Here the target is a transverse strain of -0.4 % for La2O3 (P-3m1), within 0.1 %, and the quantity we vary is the strain along [11-20] under uniaxial stress. Calculations are done with PBEsol in VASP. Keep in mind that calculations are available only at -2, -1, +1 and +2 %, so the answer has to be one of these settings.

The first run, at -1 %, gives 0.4 %.

So far the result is too high. Recall that a crystal that is stretched in one direction usually shrinks across it. Following that, we try +1 % next and obtain -0.4 %.

That is close enough to the target of -0.4 %, and the search ends after two runs.